## Finding the biaxial strain in the (001) plane that gives HfN (zinc blende) a chosen strain normal to the plane

For HfN (zinc blende), the strain normal to the plane depends on the biaxial strain in the (001) plane. The search seeks a strain normal to the plane of 2.33 %, within 0.20 %. The calculations use VASP with PBEsol. Runs can be made at -2.4, -1.2, +1.2 and +2.4 % only.

At +1.2 %, the first result is -1.22 %. The result so far was too low. Since a crystal that is stretched in a plane usually gets thinner across it, the next run used -2.4 %. It gave 2.46 %. This is close enough to the target. The search took two runs in all.